For ZrSnTe4 (single layer) I look for the share of Te replaced by S at which the mean nearest-neighbour distance comes to 2.67 Å, within 0.02 Å, using LDA calculations in SIESTA. Keep in mind that the only settings I am able to compute are 0, 25, 50, 75 and 100 %.

To start, I take 100 % and get 2.54 Å. Since the first run sat at the edge of the range and fell short, I can only move in one direction. I take 50 % and obtain 2.66 Å. This is near enough to 2.67 Å, and the search is finished.